# In6WO12 (R-3): minimum direct gap as a function of biaxial strain in the (0001) plane

The question is at which biaxial strain in the (0001) plane the minimum direct gap of In6WO12 (R-3) reaches 2.17 eV, within 0.01 eV. Calculations with PBEsol in Quantum ESPRESSO 7.5 answer it. The permitted settings are -1.5, -0.75, 0, +0.75 and +1.5 %. Runs at other settings are not possible.

The first run, at 0 %, gives 2.15 eV. The target is higher. With one run only, the way to go is unclear. The next run is at +1.5 %. It gives 2.11 eV. Drawing a straight line through the last two results gives about -0.75 %. The closest setting available is -0.75 %. It yields 2.17 eV. The tolerance is met. The search is complete after three runs.